The question was which pressure brings the lattice parameter c of CoPt (WC type) to 4.365 Å, give or take 0.003 Å. I answered it with MEAM runs in LAMMPS. The calculations can only be done at 0, 2, 4, 6 and 8 GPa, so those are the values to pick from.

The first run, at 8 GPa, gave 4.327 Å. So far the value is too low. Since pressure usually shortens the lattice parameters, the next setting should be 6 GPa. It gives 4.339 Å. From the last two runs, a linear estimate gives roughly 1.7 GPa. So I ran 2 GPa, the nearest setting. That gave 4.365 Å. This lies within the tolerance of the target. The search took three runs.